Among 8 crystals of space group Amm2, we want one whose estimated Vickers hardness is 4.33 GPa, within 0.07 GPa. The estimated Vickers hardness comes from SevenNet-l3i5 calculations in SevenNet, one crystal at a time. For each candidate, the bulk modulus is known from earlier work. Here are the values.

| candidate | bulk modulus (GPa) |
|---|---|
| Al4AsP3 | 82.02 |
| In4SbP3 | 45.56 |
| B4SbP3 | 187.09 |
| Al4SbP3 | 66.24 |
| AlIn3As3P | 56.32 |
| Al2In2As3P | 58.25 |
| Al3InAs3P | 64.20 |
| Ga4SbP3 | 61.05 |

For crystals of space group Amm2, earlier results show that a higher bulk modulus mostly goes with a higher estimated Vickers hardness. We use this to pick the next candidate. The first candidate is Al3InAs3P. The calculation gives 4.81 GPa. The result is too high, so we go to a lower bulk modulus. The next candidate is Al2In2As3P (bulk modulus 58.25 GPa). We get 4.37 GPa. So this crystal is the one we wanted. We stop.